### Finding a maximum zone-centre phonon frequency without LO shift match among crystals of space group P-4m2

This search looks for a crystal among 11 crystals of space group P-4m2 whose maximum zone-centre phonon frequency without LO shift comes to 651 cm⁻¹, to within 20 cm⁻¹. Each is calculated in turn with MACE-MPA-0+D3(BJ) in MACE.

Bulk modulus of the candidates, from earlier calculations:

```
candidate    bulk modulus (GPa)
KTiCuN2                      85
YScN2                       125
ZrHfO4                      188
YAlN2                       133
InAlSb2                      52
InAgSe2                      47
YInN2                       103
GaAlSb2                      58
NaTiCuN2                     74
YGaN2                       117
GaIn3Bi2As2                  50
```

The choice follows a trend seen before in crystals of space group P-4m2. A higher bulk modulus there mostly means a higher maximum zone-centre phonon frequency without LO shift.

InAgSe2 is run first and gives 198 cm⁻¹. This lies below the target. A crystal with a higher bulk modulus is tried next: ZrHfO4, at 188 GPa. The result is 642 cm⁻¹. This crystal meets the target within tolerance. The search stops here.